This section looks for one among 9 crystals that contain zirconium with a Fermi velocity of 3.1 ×10⁵ m/s, within 0.2 ×10⁵ m/s. Candidates are calculated one at a time with SCAN in GPAW. The structures used here come from an earlier relaxation with r2SCAN. The candidates and their known values of mean atomic mass are shown below.

| candidate | mean atomic mass (u) |
|---|---|
| ZrAl2 (P6/mmm) | 48.4 |
| ZrTiGe (R3m) | 70.6 |
| SrZrPI (R3m) | 84.2 |
| ZrC2 (P6/mmm) | 38.4 |
| ZrPbPI (R3m) | 114.1 |
| ZrTiSi (R3m) | 55.7 |
| ZrNbNi2 (Pm) | 75.4 |
| ZrTiC (R3m) | 50.4 |
| ZrWC2 (Pmm2) | 74.8 |

Earlier work on crystals that contain zirconium gives a rule. A higher mean atomic mass mostly means a lower Fermi velocity. The search follows this rule.

The first calculation is for ZrNbNi2. Its Fermi velocity is 2.1 ×10⁵ m/s.

This lies below the target. A crystal with a lower mean atomic mass is tried next: ZrTiGe, at 70.6 u. The result is 2.3 ×10⁵ m/s.

By a linear estimate, the target needs a mean atomic mass of about 51.4 u. Among the remaining crystals, ZrTiC is closest (50.4 u). It gives 3.3 ×10⁵ m/s.

This crystal is the one sought. The search took three runs.